Searching crystals of space group P-42m for the desired minimum direct gap

This section follows a search through 13 crystals of space group P-42m for a minimum direct gap of 1.0 eV, with a tolerance of 0.1 eV, where each candidate was calculated in turn with PBE in VASP.

For each candidate, the volume per atom is already known from previous calculations and is shown below.

```
candidate      volume per atom (Å³)
ZrHf2GeO8                      10.9
AlGaIn2P4                      23.5
CaBe6CdS8                      17.7
CaCdHg6S8                      27.4
YAlGa2N4                       13.0
ZrTiGe2O8                      10.6
B4Sb2AsP                       15.5
NaSr2LaTi4O12                  12.0
ScGa6InN8                      12.6
Zr2HfTiO8                      11.0
Al6GaBN8                       10.1
AlIn7P8                        25.6
NaLaTi4Pb2O12                  12.2
```

Among crystals of space group P-42m, a larger volume per atom has mostly gone along with a smaller minimum direct gap in earlier results, which served as a guide in this search. Starting with CaBe6CdS8, the calculation yields 3.0 eV. Being too high, the result leads to CaCdHg6S8, a candidate with a larger volume per atom of 27.4 Å³. Its calculation gives 0.2 eV. The two most recent results, joined by a straight line, point to a volume per atom near 24.6 Å³, and AlIn7P8, with 25.6 Å³ the closest of those left, gives 0.7 eV. From a straight line through the last two results, the target should lie at a volume per atom of about 24.5 Å³. Among the remaining crystals, AlGaIn2P4, at 23.5 Å³, is closest and gives 1.2 eV. Taken together, the results so far and the rule guiding the search place the sought crystal at a volume per atom between 23.5 Å³ and 25.6 Å³. None of the untried candidates falls in that interval, so the search ends here without a match. The nearest result was that of AlGaIn2P4, at 1.2 eV.